Screening crystals that contain tungsten by their minimum direct gap

The task is to find, among 11 crystals that contain tungsten, a crystal with a minimum direct gap of 3.449 eV, give or take 0.070 eV. Calculations with r2SCAN+rVV10, carried out in VASP, are made for one candidate after another. From earlier calculations, we know the formation energy of each candidate. The values are collected in the table below.

```
candidate         formation energy (eV/atom)
W2MoO6 (P3m1)                          −2.09
WGeO4 (P2/c)                           −1.89
WO3 (P4/ncc)                           −2.28
WMoTe2S2 (P3m1)                        −0.54
WMoSe2S2 (P-6m2)                       −0.82
W2Te3Se (P3m1)                         −0.19
Ba2ZnWO6 (Fm-3m)                       −2.79
W2Mo2TeSe7 (Cm)                        −0.61
WMoO6 (Pm)                             −2.19
W3MoO8 (P-6m2)                         −2.09
W3MoS8 (P-6m2)                         −1.00
```

Since earlier results for crystals that contain tungsten show that a higher formation energy mostly goes with a smaller minimum direct gap, the formation energy of each candidate serves as a guide in choosing which one to try.

The search begins with WMoTe2S2, which yields 1.362 eV. Since the value lies below the target, we turn to a crystal with a lower formation energy, namely Ba2ZnWO6 with −2.79 eV/atom, and obtain 3.416 eV. With that, the search is over, since this crystal matches the target within the tolerance after two runs.